Calculations with HSE06 in VASP were performed for one candidate at a time, in order to identify among 14 crystals of four elements one whose band gap is 3.90 eV, within 0.20 eV. Prior to these calculations, the structures were relaxed with PBEsol.

The mean atomic mass of each candidate is already known and is listed below.

| candidate | mean atomic mass (u) |
|---|---|
| Co4SbAs3S4 (R3) | 59.21 |
| Sc2AlInN4 (Pmmm) | 35.97 |
| ZrHf2TiO8 (Imm2) | 52.01 |
| AlFeAs2Se6 (R3m) | 70.65 |
| LiInW2O8 (P2) | 51.45 |
| Sn3TeSeS2 (P-1) | 89.55 |
| ScAlBi2O6 (R3m) | 58.59 |
| BaNb2PbO6 (P4/mmm) | 62.63 |
| Hf3TeSe4S (Cm) | 112.33 |
| LaAlGa2O6 (R3) | 40.13 |
| Zn3Cd3TeS5 (P3m1) | 68.44 |
| NaLi3V4O12 (C2) | 21.98 |
| YSc4AlN6 (Pm) | 31.65 |
| BaSrCa2F8 (P2/m) | 38.09 |

Among crystals of four elements, a higher mean atomic mass has been found in earlier results to go mostly with a smaller band gap, and the choice of candidates was guided accordingly.

A value of 1.52 eV was obtained for the first candidate, Co4SbAs3S4.

Too low a result led to the choice of a crystal with a lower mean atomic mass, namely BaSrCa2F8 (38.09 u), which yielded 8.69 eV.

According to a linear estimate, a mean atomic mass of about 52.20 u is required. The nearest candidate left is ZrHf2TiO8, at 52.01 u, which gave 4.22 eV.

The target having been exceeded, ScAlBi2O6 was chosen for its higher mean atomic mass of 58.59 u. Its calculation gave 3.94 eV.

The result matches the target of 3.90 eV, and the search among the crystals was ended.